At what biaxial strain in the (010) plane does the mean nearest-neighbour distance of YSc3AlN5 (Cm) reach 2.141 Å, to within 0.001 Å? We answer this with calculations using PBEsol in VASP 6.6.1. The choice is restricted to -1, -0.5, 0, +0.5 and +1 %, since these are the only settings at which a run can be made.

The first run, at 0 %, gives 2.146 Å.

So far the value is too high. Physics gives a clear hint here: stretching a crystal usually moves its atoms apart. Following that hint, we move to -1 % and obtain 2.136 Å.

By a straight-line estimate from the two latest runs, we need about -0.50 %. The closest setting is -0.5 %, which gives 2.141 Å.

This is within the tolerance, and the search ends here after three runs.